Goal: a density of states near the Fermi level of 0.28 states/eV per atom, within 0.03 states/eV per atom, among 14 crystals of space group P6/mmm. One candidate per run, calculated with PBE in SIESTA. The table lists the mean nearest-neighbour distance for each candidate, taken from earlier calculations.

```
candidate	mean nearest-neighbour distance (Å)
Li2La	3.15
MoB2	1.97
ScB2	2.06
MgB2	2.03
NaCu2	2.60
VB2	1.93
CaZn2	2.78
HfB2	2.05
LaAl3Pd2	2.76
Ta	2.73
CaPd5	2.75
LaCu2	2.72
SrGa2	2.85
LaPd2	2.83
```

The choice is guided by earlier results for crystals of space group P6/mmm: a larger mean nearest-neighbour distance there mostly comes with a higher density of states near the Fermi level. The search starts with CaZn2, whose density of states near the Fermi level comes out as 0.63 states/eV per atom. To lower the result, ScB2 is tried, with a smaller mean nearest-neighbour distance of 2.06 Å. It gives 0.31 states/eV per atom. The search stops here, since this crystal matches 0.28 states/eV per atom.